This search looks for a formation energy of −1.949 eV/atom, within 0.100 eV/atom, among 12 crystals of space group P-1, calculating one candidate at a time with SevenNet-l3i5+D3(BJ) in SevenNet 0.13.0.

The mean nearest-neighbour distance of every candidate is known from earlier calculations:

```
candidate        mean nearest-neighbour distance (Å)
Ca4Hf3SnO12                                     2.13
SnH22C16Br6N2F2                                 1.33
ZrHfTi2O8                                       1.98
Ca4HfSn3O12                                     2.13
Al2PO5                                          1.66
Hf2SiSnO8                                       1.91
SiH22C16Br6N2F2                                 1.31
Mg2B2O5                                         1.51
SiGeSn2O8                                       1.86
Zr2HfTiO8                                       2.02
Hf2N2O                                          2.06
SiGe2SnO8                                       1.85
```

Among crystals of space group P-1, earlier results link a larger mean nearest-neighbour distance to a lower formation energy in most cases. The search uses this.

1. The first run, on Ca4Hf3SnO12, yields −3.223 eV/atom.
2. Too low, so the search moves to a smaller mean nearest-neighbour distance and takes SiGe2SnO8 (1.85 Å), which yields −1.918 eV/atom.

This is the crystal the search was looking for.